# Finding the pressure that sets the density of BaSrO2 (P4/mmm)

This search looks for the pressure at which BaSrO2 (P4/mmm) has a density of 5.88 g/cm³, within 0.03 g/cm³. Each run uses PBEsol in VASP 6.6.1. Runs are available only at 0, 3, 6 and 12 GPa.

Run one is at 0 GPa and gives 5.55 g/cm³. So far the result is too low. Because pressure raises the density, the search moved to 3 GPa. That run gave 5.74 g/cm³. A straight line through the last two runs reaches the target at about 5.2 GPa. The nearest available setting is 6 GPa. It gives 5.90 g/cm³. This is within the tolerance of the target, so the search stops.